This section follows a search for the biaxial strain in the (0001) plane that gives MgI2 (CdI2 type) a volume per atom of 35.595 Å³, within 0.080 Å³, the volume per atom being calculated with optB88-vdW in SIESTA. The calculations, however, can be carried out only at the settings -1.6, -0.8, 0, +0.8 and +1.6 %, and the answer must therefore be sought among these values.

The first run, at 0 %, gives 35.186 Å³. It is known that stretching a crystal usually gives it more volume. With the current value too low, this fixes the side on which the search must continue, and the run with +1.6 % returned 35.967 Å³.

Drawing a straight line through the last two points, one expects the target near +0.84 %. The run at +0.8 %, the nearest setting to this, yields 35.589 Å³. That is close enough to 35.595 Å³, so no further run is needed.

The table below summarises the full sequence of runs just described, from the first to the last.

| strain (%) | volume per atom (Å³) |
|---|---|
| 0 | 35.186 |
| 1.6 | 35.967 |
| 0.8 | 35.589 |